### On the biaxial strain in the (001) plane needed for a given minimum direct gap in MgZnSn4O10 (Amm2)

Which biaxial strain in the (001) plane gives MgZnSn4O10 (Amm2) a minimum direct gap of 1.432 eV, within 0.008 eV, is determined here by calculations with PBEsol in VASP. Runs could be performed at -2, -1, 0, +1 and +2 % and at no other settings.

At -2 %, the first run yields 1.546 eV. With the first run placed at the extreme end of the range and its result too high, the search could only move in one direction. 0 % was therefore tried next, giving 1.473 eV. On a straight line through the two latest results, the target falls at about +1.1 %, and the run at +1 %, the nearest available setting, gives 1.432 eV. That result is within the tolerance, and no further runs were needed.

Listed below, in order of execution, are all the runs discussed so far.

```
strain (%)	minimum direct gap (eV)
-2	1.546
0	1.473
1	1.432
```